### Search over biaxial strain in the (001) plane for a target minimum direct gap in CsCdCl3 (cubic perovskite)

The task was to find the biaxial strain in the (001) plane at which the minimum direct gap of CsCdCl3 (cubic perovskite) reached 4.326 eV, within 0.010 eV. This was determined with mBJ calculations in VASP. All calculations used structures previously relaxed at the PBEsol level. Runs were restricted to 0, +1, +2 and +3 %.

Run one was done at 0 % and gave 4.350 eV. Since the first run was already at the limit of the range and gave too high a value, the remaining settings all lay in one direction. +2 % was selected next. Result: 4.251 eV. Since the results at 0 % and +2 % bracketed the target, the next run was at +1 %, between them. This gave 4.300 eV. No setting met the tolerance. The target of 4.326 eV lay between the results for the neighbouring settings 0 % and +1 %, but neither result was close enough. The closest was 0 %, with 4.350 eV. Linear interpolation between the two put the target at about +0.5 %.